For 9 films with (101) faces, the question is which one has an ionisation energy of 7.55 eV, give or take 0.10 eV. The ionisation energy of each candidate is calculated in turn with PBEsol in GPAW 26.7.0. For each candidate, the band gap is already known from earlier calculations:

```
candidate,crystal structure,film,band gap (eV)
Bi2SeO2(101),I4/mmm,3.7 Å,1.7
TiO2(101),I4_1/amd,10.5 Å,2.5
Zr5S2O8(101),–,"15 Å, S at the surface",2.1
Zr5Se2O8(101),–,"15 Å, Se at the surface",1.2
Si2Sn(101),I4_1/amd,"4.0 Å, H-capped",1.2
BaZn2AsP(101),–,"8 Å, P at the surface",0.7
Sc2BiSBrO3(101),–,"7 Å, S at the surface",2.9
Cs2RbIn3Te6(101),–,"8 Å, Cs at the surface",1.3
RbInTe2(101),–,"8 Å, Rb at the surface",1.4
```

For films with (101) faces, earlier results suggest that the ionisation energy is mostly higher where the band gap is larger. Candidates are chosen with this in mind. The search begins with Si2Sn(101), which gives 4.71 eV. The result falls short of the target. Moving to a larger band gap, the next candidate is TiO2(101) (2.5 eV), which gives 7.54 eV. This is the crystal that was looked for, so the search ends here.